Which of 13 crystals of two elements has a maximum lasting d-shell moment of 1.634 μB, within 0.080 μB? Candidates are calculated one by one with PBEsol+DMFT in w2dynamics 1.1.5 on the bands of Quantum ESPRESSO 7.5. The crystal structures used here had been relaxed with r2SCAN. DMFT describes the paramagnet at 600 K. For each candidate, maximum instantaneous d-shell moment is already known from earlier calculations:

```
candidate	structure	max. instantaneous moment of a d shell (μB)
VAu	P4/nmm	2.069
PtRu	CsCl type	1.667
TiB	I4_1/amd	1.576
Al5Ni	C2/m	0.999
Mo2C	Pnnm	1.745
Ta3Mo2	I4/mmm	1.718
V5S4	I4/m	1.856
Fe7Ni2	P-31m	2.508
TiSe2	rutile	1.498
Pd3Sn	Fm-3m	0.674
TiAl	P4/mmm	1.660
MoP2	Pa-3	2.553
MoO2	rutile	2.127
```

Earlier results for crystals of two elements show that a larger maximum instantaneous d-shell moment mostly comes with a larger maximum lasting d-shell moment. This guides the choice of candidate.

The first crystal calculated is TiSe2, with a maximum lasting d-shell moment of 0.036 μB. This lies below the target. A crystal with a larger maximum instantaneous d-shell moment is tried next: Fe7Ni2, at 2.508 μB. The result is 2.073 μB. Line through the last two results: maximum instantaneous d-shell moment ≈ 2.290 μB. Nearest candidate left is MoO2 at 2.127 μB. It gives 1.637 μB. The result is close enough to 1.634 μB, so this crystal is the one. Search finished.